For CaC2 (I4/mmm), we vary the pressure and calculate the minimum direct gap with PBEsol in Quantum ESPRESSO 7.5 until it meets 2.140 eV, within 0.030 eV. The available runs cover 0, 5, 10 and 15 GPa and no other settings.

We start at 15 GPa and obtain 1.597 eV. The opening run at the extreme setting falls short of the target. This leaves settings on one side only, and 10 GPa comes next, with a result of 1.752 eV. A straight line through the two latest results meets the target near -2.5 GPa, so the next run uses 0 GPa and returns 2.144 eV. This lies within the tolerance of the target, so the search ends here.